The target is a density of 8.175 g/cm³ for BiSbO4 (Cmmm), within 0.030 g/cm³. The corresponding pressure is located by a sequence of SevenNet-l3i5+D3(BJ) calculations in SevenNet. The available runs are restricted to 0, 4, 8 and 12 GPa, and no intermediate settings can be computed.

The initial run is made at 0 GPa and yields 7.632 g/cm³.

The current value is too low. It is known that pressure raises the density. The search therefore moves to 4 GPa, which yields 7.832 g/cm³.

From a linear estimate based on the last two runs, the target lies at about 10.9 GPa. The next run is therefore made at 12 GPa, the nearest available setting, and gives 8.178 g/cm³.

With this result inside the tolerance, the search ends.